## Searching over strain along [001] under uniaxial stress for a target volume per atom in Bi2SeO2 (I4/mmm)

Using PET-OMat-S+D3(BJ) in UPET, I searched for the strain along [001] under uniaxial stress that brings the volume per atom of Bi2SeO2 (I4/mmm) to 18.26 Å³, within 0.01 Å³. The settings are limited to -2.4, -1.6, -0.8 and 0 %, so any run has to use one of them.

At 0 %, the first run gave 18.35 Å³.

The current value is too high. Stretching a crystal usually gives it more volume, so I chose -0.8 % as the next setting. It gave 18.26 Å³.

Since this lies within the tolerance, no further runs were needed. The search took two runs in total.